### Which share of W replaced by Ta gives PtW3 (Pm-3n) the wanted transverse speed of sound

The task is to find the share of W replaced by Ta that gives PtW3 (Pm-3n) a transverse speed of sound of 2.078 km/s within 0.040 km/s. Each run is an EAM calculation in LAMMPS 22 Jul 2025. We can run the calculations at 16.7, 66.7, 83.3 and 100 % and at no other setting.

The first run, at 100 %, gives 1.739 km/s.

The first result, taken at the outermost setting, was under the target. The search can only move one way from there, so 83.3 % followed, giving 1.925 km/s.

A linear estimate from the last two points puts the target near 70 %. The closest setting that can be run is 66.7 %, and it gives 2.092 km/s.

This is close enough to 2.078 km/s, and the search ends after three runs.